## Biaxial strain in the (001) plane required for a given mean nearest-neighbour distance of Al2Ga3InN6 (Cm)

At which biaxial strain in the (001) plane does the mean nearest-neighbour distance of Al2Ga3InN6 (Cm) equal 1.9362 Å, within 0.0005 Å? PET-MAD-S 1.6 calculations in UPET 0.3.1 are used to answer this. Runs are available at -0.5, 0, +0.5 and +1 % and at no intermediate or further settings.

The run at 0 % is the first and gives 1.9294 Å.

Because stretching a crystal usually moves its atoms apart, a value that is too low indicates which side to search. The next setting was +1 %, and the result was 1.9359 Å.

With 1.9359 Å at +1 %, the target is met after two runs.